**Screening crystals that contain vanadium by maximum lasting d-shell moment**

Aim: among 15 crystals that contain vanadium, find one with a maximum lasting d-shell moment of 0.36 μB, within 0.05 μB. Candidates are calculated one by one with PBEsol+DMFT in w2dynamics. Geometries come from an earlier relaxation with r2SCAN. The calculations assume a paramagnet at 600 K.

Each candidate has a known maximum instantaneous d-shell moment from earlier calculations. They are as follows.

```
candidate   structure  max. instantaneous moment of a d shell (μB)
VMoC             P2/m                                         1.78
V2GeC        P6_3/mmc                                         1.79
Nb2V           I4/mmm                                         1.92
VAu3O4          I-42m                                         1.52
V3Mo             Cmcm                                         1.93
VCu         CsCl type                                         2.33
VO2          I4_1/amd                                         1.58
VGaS2            R-3m                                         1.88
V6CN2           P-31m                                         1.80
SrCa5V4O14       Amm2                                         1.60
V2Se3            R-3c                                         2.18
CaVO3            Pnma                                         1.57
TiV3W8          P-4m2                                         2.07
VWB4             Pmmm                                         1.81
Zr3VN4          Pm-3m                                         2.75
```

Earlier results for crystals that contain vanadium show that those with a larger maximum instantaneous d-shell moment mostly have a larger maximum lasting d-shell moment. This guides the choice here, though the rule is drawn from crystals that contain vanadium only. First candidate: VCu. It gives 1.22 μB. Too high. The next candidate should have a smaller maximum instantaneous d-shell moment, so VGaS2 (1.88 μB) is tried. It gives 0.39 μB. That settles it: VGaS2, with 0.39 μB, meets the target.